Task: find the share of O replaced by N at which the lattice parameter a of InAuO2 (R-3m) reaches 3.3109 Å, within 0.0003 Å. Calculations with PET-OMAD-S in UPET 0.3.1 answer this. Runs are possible only at 0, 7.14, 12.5 and 25 %.

The first run, at 12.5 %, gives 3.3103 Å. Too low so far. With a single point the direction is unknown, so 25 % is tried next, giving 3.3010 Å.

The result drifted from the target. Reversing to 7.14 % gives 3.3110 Å. This lies within the tolerance. Done in three runs.